## Finding the pressure that gives Nb3Sn (Pm-3n) a chosen volume per atom

Using r2SCAN in the unnamed plane-wave code, we vary the pressure for Nb3Sn (Pm-3n) until its volume per atom comes to 18.04 Å³, within 0.04 Å³. Runs are possible only at the following settings: 0, 3, 6 and 9 GPa.

At 0 GPa, the first result is 18.66 Å³.

So far the result is too high, and pressure lowers the volume per atom. That points to 6 GPa as the next setting. It gives 18.05 Å³. That is within the tolerance, which ends the search after two runs.